## The mean nearest-neighbour distance of HgSe (zinc blende) as a function of share of Hg replaced by Cd: locating a target value

Using PBEsol in VASP, we search for the share of Hg replaced by Cd at which the mean nearest-neighbour distance of HgSe (zinc blende) equals 2.6489 Å, give or take 0.0010 Å. Calculations are available only at 0, 25, 50, 75 and 100 %, so the answer has to be one of these settings.

A first calculation at 50 % yields 2.6446 Å.

The result lies below the target, and the direction is not yet known, so we add a run at 100 %. It gives 2.6370 Å.

The linear estimate from the last two runs is about 22 %. The nearest setting we can use is 25 %, giving 2.6489 Å.

The result is therefore acceptable and no further runs are needed.